We want the pressure at which SiGe (P3m1) has a volume per atom of 20.9 Å³, within 0.1 Å³. To find it, runs are made with Tersoff in LAMMPS 22 Jul 2025. The choice of settings is limited to 0, 1.5, 3, 4.5 and 6 GPa, and no further values can be calculated.

At 0 GPa, the starting point, the result is 21.3 Å³.

The current value is too high. It is known that pressure lowers the volume per atom, so the appropriate next step is 3 GPa, for which the value is 20.6 Å³.

Drawing a straight line through the last two results, we expect the target at about 1.7 GPa. The nearest setting we can use is 1.5 GPa. It gives 20.9 Å³.

That is close enough to the target to count, and the search ends here.